At what share of In replaced by Al does the band gap of GaIn4As5 (Cm) reach 1.747 eV, within 0.060 eV? Calculations with r2SCAN in VASP answer this. Calculations can be done for 37.5, 62.5, 75 and 100 % and for no other setting.

Start at 62.5 %. This gives 1.033 eV. The value is too low. One run cannot tell the direction. We try 100 % next and get 1.711 eV. This meets the target, 1.747 eV, within the tolerance. The search took two runs.